We look for the biaxial strain in the (001) plane at which Y2ZnPt (P4/mmm) has a Fermi velocity of 4.668 ×10⁵ m/s, within 0.020 ×10⁵ m/s, and run PBEsol calculations in the unnamed code to find it. We can run the calculations only at -0.5, 0, +0.5 and +1 %.

We start at 0 % and get 4.557 ×10⁵ m/s. The value is too low. With only one run we cannot tell the direction, so a second run at -0.5 % follows and gives 4.431 ×10⁵ m/s. A straight line through the last two runs reaches the target at about +0.44 %. The nearest available setting is +0.5 %, which gives 4.671 ×10⁵ m/s. With this result inside the tolerance, the search is complete.